Adjusting pressure to reach a target density in SnBiSbS4 (I-4m2)

Using PET-OMAD-S in UPET 0.3.1, runs on SnBiSbS4 (I-4m2) are made at several values of pressure until the density comes to 5.738 g/cm³, within 0.020 g/cm³. Calculations could be carried out only at the following settings: 0, 1, 2 and 3 GPa.

Starting at 0 GPa, the calculation yielded 5.605 g/cm³. The present result is too low, and because pressure raises the density, the appropriate side of the range is clear. The next run, at 2 GPa, returned 5.793 g/cm³. A linear estimate from the last two results places the target near 1.4 GPa. The run at 1 GPa, the closest setting available, gave 5.702 g/cm³. The target of 5.738 g/cm³ is bracketed by the results for 1 GPa and 2 GPa, which are neighbours among the available settings. Both miss the tolerance, so no setting is accepted. The result for 1 GPa is the closest, at 5.702 g/cm³. By linear interpolation the target would be reached at about 1.4 GPa.